To see where the maximum zone-centre phonon frequency without LO shift of ZrHf2Se5S (P3m1) comes to 292 cm⁻¹ within 1 cm⁻¹, I varied the biaxial strain in the (0001) plane and calculated each case with MACE-MPA-0+D3(BJ) in MACE 0.3.16. Of all the settings, only -1.6, -0.8, 0, +0.8 and +1.6 % are open to me for runs.

I began with 0 %, which gave 303 cm⁻¹. That is too high, and from one run I couldn't tell which way to go, so I tried -0.8 % next. It gave 309 cm⁻¹.

A straight line through the last two runs reaches the target at about +1.47 %. The nearest setting I could use was +1.6 %, and it gave 292 cm⁻¹. That falls within the tolerance, so I did not need further runs. It took three runs in all.